**The biaxial strain in the (0001) plane at which InSe (P6_3/mmc) attains a specified volume per atom**

This brief records a search for the biaxial strain in the (0001) plane that brings the volume per atom of InSe (P6_3/mmc) to 29.208 Å³, to within 0.050 Å³, using PBE+D3(BJ) as implemented in VASP 6.6.1. Results can be obtained at -0.8, 0, +0.8 and +1.6 %. Intermediate or additional settings are not available.

The search begins at 0 %, which gives 29.537 Å³. At this stage the result is too high. It is known that stretching a crystal usually gives it more volume. The search therefore moves to −0.8 %, where the value is 29.213 Å³. The target is thereby reached within the tolerance, which ends the search after a total of two runs.